Strain along [11-20] under uniaxial stress as a means of setting the density of WTeS (P-6m2)

Using GPAW with PBE+D3(BJ), we determine the strain along [11-20] under uniaxial stress at which the density of WTeS (P-6m2) comes to 9.166 g/cm³, allowing a tolerance of 0.010 g/cm³. Runs are limited to 0, +1.2, +2.4 and +3.6 %, and no intermediate settings are available.

We begin at +3.6 %, which gives 9.098 g/cm³.

So far the value is too low. It is known that stretching a crystal usually lowers its density. The search therefore moves to +2.4 %, which gives 9.163 g/cm³.

With this, the target of 9.166 g/cm³ is met within the tolerance, and the search stops here.